This section traces a search for the pressure at which the static permittivity of Al2CO (P-6m2) equals 14.9, within 0.1, based on PBEsol calculations performed in Quantum ESPRESSO 7.5. It should be kept in mind that the calculations were restricted to 0, 3, 6 and 9 GPa.

The first run, at 0 GPa, gives 15.2. With the extreme setting already giving too high a value, the search can only proceed in one direction. The next run therefore uses 3 GPa, and the value it gives is 14.5. Between the adjacent settings 0 GPa and 3 GPa, the results enclose the target of 14.9, but each lies outside the tolerance, so no setting qualifies. The closest result, 15.2, comes from 0 GPa. A linear estimate puts the crossing at about 1.3 GPa.